# A target ionisation energy among sheets that contain tellurium

There are 8 candidates, all sheets that contain tellurium. The goal is an ionisation energy of 5.103 eV, with a tolerance of 0.020 eV. Calculations use HSE03 in VASP 6.6.1, one crystal at a time. These calculations start from structures relaxed with PBE+D3(BJ).

Earlier calculations give the band gap of each candidate:

| candidate | form | band gap (eV) |
|---|---|---|
| MnBi2Te4 | single layer | 1.32 |
| Sb2Te3 | 3 layers | 0.38 |
| Bi3SbTe6 | 2 layers | 0.70 |
| BiSbTe3 | single layer | 1.07 |
| InTe | parallel, Te over Te | 1.70 |
| Bi2Te3 | 2 layers | 0.77 |
| MnBiSbTe4 | 2 layers | 0.64 |
| BiSb7Te12 | 2 layers | 0.55 |

For sheets that contain tellurium, band gap and ionisation energy tend to rise together. Earlier results show a larger band gap mostly paired with a higher ionisation energy. This steers the choice.

First up: Bi2Te3, with a calculated ionisation energy of 5.151 eV.

Too high. Bi3SbTe6, with a smaller band gap of 0.70 eV, comes next. It yields 5.092 eV.

This crystal fits the requirement. No further candidates are needed.